Adjustment of biaxial strain in the (001) plane to reach the required maximum atomic spin moment of CrFeAs4 (P2/m)

At which biaxial strain in the (001) plane does the maximum atomic spin moment of CrFeAs4 (P2/m) come to 2.215 μB, within 0.010 μB? PBE calculations in VASP 6.6.1 were used to find out. Only the settings -2, -1, 0, +1 and +2 % were available for runs.

At +2 %, the initial run yielded 2.237 μB. Since the first run was already at the limit of the range and gave too high a value, the remaining settings all lay in one direction. 0 % was selected next. Result: 2.132 μB. The runs at 0 % and +2 % fell on either side of the target. The intermediate setting +1 % gave 2.184 μB. The search was closed with no setting inside the tolerance. Results for +1 % and +2 %, which were neighbours in the available set, lay on either side of 2.215 μB. +2 % gave the closer value, 2.237 μB. A straight-line fit between them reached the target at approximately +1.6 %.